Matching a target minimum direct gap within a set of crystals that contain beryllium

Sought: which of 12 crystals that contain beryllium has a minimum direct gap of 6.830 eV, within 0.300 eV. The minimum direct gap is calculated with G0W0@PBE in VASP, one candidate at a time. The crystal structures had been relaxed with a different method, PBEsol, before these calculations. Each candidate's mean atomic mass is known from the start. The values are as follows.

```
candidate         mean atomic mass (u)
ZnBe3O4 (Pm)                     19.55
CaBe2As2 (P-3m1)                 41.59
LiBeSb (P4/nmm)                  45.90
BeF2 (rutile)                    15.67
BeCdF4 (Cmmm)                    32.90
BeS (NiAs type)                  20.54
MgBeO2 (P3m1)                    16.33
ZnBe3O4 (I-42m)                  19.55
Be3CdO4 (Pm)                     25.43
BeGeP2 (I-42d)                   35.90
ZnBeTe2 (P3m1)                   82.40
BeCl2 (P3_121)                   26.64
```

Among crystals that contain beryllium, a higher mean atomic mass has mostly gone with a smaller minimum direct gap in earlier results. The choice is guided by this.

For LiBeSb, taken first, the minimum direct gap is 1.296 eV. To bring the result up, MgBeO2 is calculated next, with a lower mean atomic mass of 16.33 u. It gives 6.994 eV. This crystal matches the target, so the search is stopped. Total: two runs.